We looked among 15 crystals of space group I4/mmm for one whose density came to 17.975 g/cm³, within 0.500 g/cm³, calculating one candidate after another with PBE in SIESTA 5.4.2.

For each candidate, the mean atomic mass was known beforehand:

```
candidate	mean atomic mass (u)
Rh2IrSn	129
ZnAg2	94
ZrBe12	15
Al3Cu	36
Zn2InPO2	51
TaMo2	124
VPt3	159
FeCo8Se6S2	63
Nb2Se5	83
Nb2O5	38
BaPd2As2	100
CuRuW2	133
CaLa2Cu2O6	49
Mg4Sb2O	51
RuPb2O4	83
```

The choice of candidates drew on a pattern seen earlier in crystals of space group I4/mmm: where the mean atomic mass was higher, the density was mostly higher as well.

CaLa2Cu2O6 was calculated first. Its density came to 6.219 g/cm³.

Too low, and the search moved to a higher mean atomic mass, choosing CuRuW2 (133 u), which gave 15.160 g/cm³.

A linear estimate from the last two results pointed to a mean atomic mass of roughly 159 u. The closest candidate left was VPt3 (159 u), which gave 17.660 g/cm³.

The match was close enough to 17.975 g/cm³, and the search among the crystals ended with this one.